The aim here is to find the pressure at which Si3N4 (P31c) has a lattice parameter c of 5.6113 Å, give or take 0.0020 Å. Each run uses PET-MAD-S 1.6 in UPET. The available settings are limited to 0, 1.5, 3 and 6 GPa.

The first run, at 6 GPa, gives 5.5794 Å.

3 GPa comes next, because the value is too low and pressure usually shortens the lattice parameters. This run gives 5.6010 Å.

A linear estimate from the last two runs points to about 1.6 GPa. The closest setting we can use is 1.5 GPa, and it gives 5.6123 Å.

That falls within tolerance, which finishes the search in three runs.

Here are all the runs from above, in the order they were carried out.

| pressure (GPa) | c (Å) |
|---|---|
| 6 | 5.5794 |
| 3 | 5.6010 |
| 1.5 | 5.6123 |